The pressure is varied until the Drude plasma energy of WC (WC type) comes to 3.47 eV, within 0.01 eV. The runs use PBEsol in VASP. The search is limited to the settings 0, 4, 8 and 12 GPa, since runs are possible there and nowhere else.

Starting at 0 GPa, the calculation gives 3.35 eV.
The first run used a setting at one end of the range, and its result was too low. Only settings on one side of it remain. The next run uses 8 GPa and gives 3.43 eV.
Drawing a straight line through the last two results puts the target near 12.0 GPa. The next run is at 12 GPa, the nearest setting available, and gives 3.47 eV.
That meets the target within the tolerance, so the search finishes with three runs.